Which of 10 crystals that contain fluorine has a volume per atom of 18.6 Å³, within 0.3 Å³? The volume per atom is calculated with RPBE in VASP 6.6.1, one candidate at a time.

Already available for all candidates is the mean atomic mass:

| candidate | structure | mean atomic mass (u) |
|---|---|---|
| CaF2 | P4/mmm | 26.0 |
| PbF2 | fluorite | 81.7 |
| MnF2 | rutile | 31.0 |
| LiF | CsCl type | 13.0 |
| KMgF3 | cubic perovskite | 24.1 |
| TaF3 | ReO3 type | 59.5 |
| ZrReF | P-6m2 | 98.8 |
| GaF | zinc blende | 44.4 |
| KFeF3 | cubic perovskite | 30.4 |
| CsCaF3 | cubic perovskite | 46.0 |

Guide for crystals that contain fluorine, from earlier results: a higher mean atomic mass mostly comes with a larger volume per atom.

KMgF3 is run first and yields 14.1 Å³. The result falls short, so the search moves to a higher mean atomic mass: TaF3 (59.5 u) yields 18.0 Å³. Too low, so next is PbF2, with its higher mean atomic mass (81.7 u). It comes out at 18.8 Å³. With this result the search is complete: this crystal meets 18.6 Å³.